The target is a minimum direct gap of 1.63 eV, within 0.08 eV, among 11 crystals that contain aluminium. Each candidate is calculated in turn with optB88-vdW, using SIESTA 5.4.2.

From earlier calculations, the volume per atom of every candidate is already known:

```
candidate,structure,volume per atom (Å³)
Sc4AlN5,I4/m,11.0
Al2InAs3,P3m1,25.8
AlGa2N3,P6_3mc,11.5
Al2GaInN4,Pm,12.3
Al4AsP3,Amm2,21.9
Al2O3,R-3c,8.8
AlGaIn2O6,Cm,12.2
Al3InP4,P-43m,22.5
Al4Te2SeS,P3m1,28.0
Al2GaAsP2,P3m1,22.2
ZnAl4CdO8,F-43m,10.4
```

Earlier results for crystals that contain aluminium show that those with a larger volume per atom mostly have a smaller minimum direct gap. This guides the choice among the candidates. The search opens with Al2O3, whose minimum direct gap comes out as 5.83 eV. Since the result exceeds the target, Al4Te2SeS follows, its volume per atom being larger at 28.0 Å³. The result is 1.24 eV. Joining the two latest results by a straight line points to a volume per atom of roughly 26.4 Å³. Al2InAs3, with 25.8 Å³, is nearest among those left and yields 0.60 eV. The result for Al2InAs3 moved away from the target, against the rule of thumb, so the volume per atom is not all that counts. With the result too low, Al4AsP3 is chosen for its smaller volume per atom of 21.9 Å³. It returns 1.59 eV. The search ends here, since this crystal meets the target of 1.63 eV.